Pressure and the band gap of H4CSN2 (Pnma)

We search for the pressure that brings the band gap of H4CSN2 (Pnma) to 2.82 eV within 0.02 eV, using rVV10 in VASP 6.6.1. We can run calculations only at 0, 2, 4, 6 and 8 GPa.

We start at 2 GPa and obtain 2.99 eV. That is too high, and one run does not show which way to go, so the second run uses 6 GPa. It gives 2.76 eV. The results at 2 GPa and 6 GPa fall on either side of the target, so we run 4 GPa in between and obtain 2.86 eV. The available settings do not include one that hits the target. Settings 4 GPa and 6 GPa are adjacent and their results enclose 2.82 eV, but both miss the tolerance. Setting 4 GPa gives the closer value, 2.86 eV. A straight line through the two results crosses the target at about 4.8 GPa.